### Determination of the strain along [0001] under uniaxial stress required for a given volume per atom of MgZnO2 (R-3m)

This section determines, by calculation with PBEsol in VASP, the strain along [0001] under uniaxial stress that gives MgZnO2 (R-3m) a volume per atom of 9.507 Å³ to within 0.006 Å³. At settings other than -2.25, -1.5, -0.75 and 0 %, no runs could be done.

The first run, at -2.25 %, gives 9.431 Å³. It is known that stretching a crystal usually gives it more volume. With the current value too low, the search therefore moves to -1.5 %, where the result is 9.467 Å³.

A straight line fitted through the two latest points meets the target near -0.67 %. The closest setting available, -0.75 %, yields 9.504 Å³. With this value the tolerance is met, and the search is complete.